The task is to pick from 10 crystals that contain strontium the one whose elastic constant C12 is 24.82 GPa, to within 4.00 GPa. Each candidate in turn is calculated with MACE-MPA-0, using MACE. From earlier calculations, the candidates have these volumes per atom:

\begin{tabular}{lrr}
\hline
candidate & structure & volume per atom (Å³) \\
\hline
Sr7Ca & Fm-3m & 53.41 \\
Sr3HfRuO7 & I4mm & 14.28 \\
BaSrRhO4 & I4mm & 15.12 \\
SrSn2PbO6 & Fm-3m & 13.90 \\
SrZrAl2O6 & P4/mmm & 10.32 \\
SrCdSn2O6 & R3 & 14.36 \\
SrHf2SnO6 & P4/mmm & 14.20 \\
SrSc2SnO6 & R3 & 13.37 \\
SrCdSnH2 & P3m1 & 19.12 \\
SrCeO3 & P3m1 & 15.72 \\
\hline
\end{tabular}

Earlier results on crystals that contain strontium show volume per atom and elastic constant C12 moving in opposite directions in most cases. So a larger volume per atom points to a lower elastic constant C12. Starting with BaSrRhO4, we obtain 66.72 GPa. The value is too high. Next comes SrCdSnH2, whose volume per atom is larger, at 19.12 Å³. It gives 44.34 GPa. The result exceeds the target, so a larger volume per atom is needed. Sr7Ca has 53.41 Å³ and gives 10.96 GPa. The search ends without a match. By the results so far and the search rule, the wanted crystal should have a volume per atom between 19.12 Å³ and 53.41 Å³. No untried candidate lies in that range. The closest result was Sr7Ca's, at 10.96 GPa.